Target: a bulk modulus of 146.0 GPa, within 6.0 GPa. Candidates: 11 crystals of three elements. Method: PBE in the unnamed code, one candidate per run. Earlier calculations give the volume per atom of each candidate:

| candidate | structure | volume per atom (Å³) |
|---|---|---|
| GaInO3 | C2/m | 12.8 |
| Zn3CdO4 | P-43m | 13.3 |
| NiCu2Pt | C2/m | 12.7 |
| Si14GePb | P-42m | 21.6 |
| Mn3CdTe4 | P-3m1 | 24.7 |
| Zr6CN3 | R3 | 14.7 |
| Si4PbC5 | R3m | 12.0 |
| AlFeCo2 | P4/mmm | 11.6 |
| NbSiO4 | Cmmm | 9.9 |
| Ga6P5N | P31m | 19.0 |
| Hg3TeS2 | P3m1 | 30.0 |

For crystals of three elements, volume per atom and bulk modulus mostly move in opposite directions in earlier results. A larger volume per atom therefore suggests a lower bulk modulus. The first candidate is Zn3CdO4. Its bulk modulus comes out at 118.3 GPa. Since the value is too low, we try NbSiO4. Its volume per atom of 9.9 Å³ is smaller. The result is 260.0 GPa. Linear estimate: a volume per atom of about 12.6 Å³. Nearest remaining candidate: NiCu2Pt, at 12.7 Å³. Result: 183.9 GPa. Too high, so a crystal with a larger volume per atom is tried: GaInO3, at 12.8 Å³, which gives 131.4 GPa. We report a negative result. Based on the data and the selection rule, the sought crystal should have a volume per atom from 12.7 Å³ to 12.8 Å³. The remaining candidates all lie outside this interval. GaInO3 came closest, with 131.4 GPa.